## A worked search: band gap across crystals that contain chlorine

Among 9 crystals that contain chlorine, we look for a band gap of 0.71 eV. Anything within 0.10 eV will do. The band gap comes from PBE+D3(BJ) calculations in GPAW, done for one candidate after another.

Before we start, here is the formation energy of each candidate, taken from earlier calculations.

\begin{tabular}{lrr}
\hline
candidate & structure & formation energy (eV/atom) \\
\hline
HfTiCl8 & P-1 & -1.818 \\
Ir2Br5Cl & Amm2 & -0.425 \\
NbSbAs2Cl2 & P3m1 & -0.313 \\
TaInAs2Cl2 & Pm & -0.401 \\
YScCl6 & R3 & -2.363 \\
TiCl3 & P6\_3/mcm & -1.725 \\
TiCu2P2Cl2 & Fmm2 & -0.401 \\
FeCuPCl & Pmm2 & -0.055 \\
Nb2BiSbCl16 & C2 & -1.235 \\
\hline
\end{tabular}

Here a rule from crystals that contain chlorine helps. As the formation energy goes up, the band gap mostly goes down in these crystals. We choose accordingly.

The first candidate is TiCl3. Its band gap comes out at 0.00 eV. With the result below the target, the search moved to YScCl6, whose formation energy is lower at −2.363 eV/atom, and obtained 3.92 eV. A linear estimate from the last two results points to a formation energy near −1.841 eV/atom. The closest remaining candidate is HfTiCl8, with −1.818 eV/atom. Its result is 2.44 eV. After three runs, the search stops here. The results so far and the search rule point to a formation energy between −1.818 eV/atom and −1.725 eV/atom. None of the untried candidates has a value in that range. The closest result was that of TiCl3, at 0.00 eV.